We ask at which pressure the minimum direct gap of Si2GeSn3N8 (Cm) reaches 2.47 eV, within 0.02 eV, and answer this with G0W0@r2SCAN calculations in VASP 6.6.1. All calculations start from crystal structures that were first relaxed with r2SCAN. It should be kept in mind that the calculations were restricted to 0, 2.5, 5 and 10 GPa.

We begin at 0 GPa, where the calculation yields 2.34 eV. A value that is too low at the very end of the range leaves only one direction open. The search accordingly moves to 2.5 GPa, where the result is 2.42 eV. Fitting a straight line to the last two results gives an estimate of about 4.1 GPa. The nearest available choice is 5 GPa, where the calculation returns 2.50 eV. No available setting meets the target of 2.47 eV within the tolerance. The results for the neighbouring settings 2.5 GPa and 5 GPa bracket it, but both miss. Of the two, 5 GPa comes closest, giving 2.50 eV, and linear interpolation places the target at roughly 4.1 GPa.